**Screening of crystals of space group Im-3m for a target formation energy**

Among 8 crystals of space group Im-3m, we seek a crystal whose formation energy equals -0.139 eV/atom to within 0.030 eV/atom. Candidates are calculated one after the other with r2SCAN, using the unnamed code.

Values of the mean nearest-neighbour distance are available for every candidate from prior calculations. They are given in the table.

| candidate | mean nearest-neighbour distance (Å) |
|---|---|
| Sc4Al3Ru | 2.8820 |
| V7Rh | 2.5772 |
| TaAu7 | 2.8375 |
| Ta3In5 | 2.9648 |
| TaW7 | 2.7556 |
| Al3GaCo4 | 2.4492 |
| Al4Rh3Ru | 2.5766 |
| Ti4Co7Ge6 | 2.4423 |

For crystals of space group Im-3m, previous calculations indicate that the formation energy is mostly higher where the mean nearest-neighbour distance is larger. The candidates are selected on this basis.

The search begins with Ti4Co7Ge6. Its formation energy is -0.436 eV/atom.

Too low a result calls for a larger mean nearest-neighbour distance. The candidate V7Rh, at 2.5772 Å, gives -0.195 eV/atom.

The result falls short of the target. The next candidate is therefore TaW7, whose mean nearest-neighbour distance is larger at 2.7556 Å. Its result is -0.055 eV/atom.

The search ends without a match. Judging by the results so far and by the rule that guided the search, the wanted crystal should have a mean nearest-neighbour distance between 2.5772 Å and 2.7556 Å, yet none of the untried candidates falls in that interval. The closest result was that of V7Rh, at -0.195 eV/atom.